The aim is to find the pressure that brings the longitudinal speed of sound of BN (wurtzite) to 15.52 km/s, with a tolerance of 0.02 km/s. Runs were done with PET-OMAD-S in UPET 0.3.1. Runs can only be performed at the following settings: 0, 4, 8 and 16 GPa.

A first calculation was made at 8 GPa, giving 15.83 km/s. As the result is too high and the direction is not yet clear from one point, 4 GPa was tried as well. This gives 15.69 km/s. A linear estimate from the last two runs puts the target at about -0.9 GPa. The closest setting available, 0 GPa, was used and gives 15.52 km/s. The target of 15.52 km/s is thus met within tolerance, and the search stops here.